The aim is to find the strain along [010] under uniaxial stress that gives BN (Fmm2) a band gap of 5.33 eV, to within 0.01 eV. We run calculations with PBE0 in Quantum ESPRESSO to find it. Before these calculations, the structures had been relaxed with a different method, rev-vdW-DF2. The runs are limited to -3, -2, -1 and 0 %.

We start at 0 %. The result is 5.46 eV. The search started at one end of the range, and the result was too high. That leaves only the settings on one side. I chose -2 % for the next run. The result was 5.33 eV. This result is within the tolerance. The search took two runs in total.